# Finding the pressure that gives LiBiO3 (R-3c) a chosen band gap

We want to know at which pressure the band gap of LiBiO3 (R-3c) comes to 0.72 eV, allowing a deviation of 0.01 eV. Calculations with PBEsol in VASP give the answer. You may choose only among 0, 2, 4 and 8 GPa, since no other settings can be run.

We start at 0 GPa. This gives 0.70 eV.

The first run was made at an extreme setting, and the result was below the target. This leaves settings on one side only. We therefore try 2 GPa next and obtain 0.76 eV. Here the search stops without success. The results for the neighbouring settings 0 GPa and 2 GPa fall on opposite sides of 0.72 eV, and both miss the tolerance. The closer one is 0 GPa, at 0.70 eV. A straight-line estimate between them gives about 0.7 GPa.